## Screening of crystals that contain scandium for a set shear modulus

Which of 10 crystals that contain scandium has a shear modulus of 21 GPa, within 4 GPa? The shear modulus is calculated with PET-OMat-S in UPET, one candidate at a time. From earlier calculations, the formation energy is known for every candidate:

```json
[
  {"candidate": "Sc4In3N7 (Cm)", "formation energy (eV/atom)": -0.97},
  {"candidate": "ScAl2GaN4 (R-3m)", "formation energy (eV/atom)": -1.08},
  {"candidate": "ScGa3In2N6 (Cm)", "formation energy (eV/atom)": -0.48},
  {"candidate": "Y3Sc2InN6 (P3m1)", "formation energy (eV/atom)": -1.47},
  {"candidate": "Sc4C3 (R-3m)", "formation energy (eV/atom)": -0.38},
  {"candidate": "ScAlCdTe2S2 (C2)", "formation energy (eV/atom)": -0.89},
  {"candidate": "ScHfMn4 (F-43m)", "formation energy (eV/atom)": -0.23},
  {"candidate": "Sc3AlIn2N6 (Cm)", "formation energy (eV/atom)": -1.03},
  {"candidate": "YSc3Pt4Bi4 (P-43m)", "formation energy (eV/atom)": -0.92},
  {"candidate": "ScAlGa2N4 (Pm)", "formation energy (eV/atom)": -0.99}
]
```

For crystals that contain scandium, earlier results indicate that the shear modulus is mostly lower where the formation energy is higher, which informs the choice of candidate.

Starting with Sc4In3N7, the shear modulus comes out as 111 GPa. ScHfMn4 follows, as its formation energy of -0.23 eV/atom is higher and the last result was too high. The result is 19 GPa. That value lies within the tolerance, and the search among crystals ends here after two runs.